Calculations with r2SCAN, performed in VASP 6.6.1, are used to locate the biaxial strain in the (100) plane at which PtIrW2 (Pmm2) has a mean nearest-neighbour distance of 2.7171 Å, within 0.0020 Å. Within this study, a crystal can be computed at -2.25, -1.5, -0.75 and 0 % only.

An initial run is made at 0 %, and it gives 2.7428 Å.

It is well established that stretching a crystal usually moves its atoms apart. As the current result was too high, the setting -1.5 % was the sensible next choice, and it returned 2.7172 Å. This meets the target within the tolerance, and two runs were needed in all.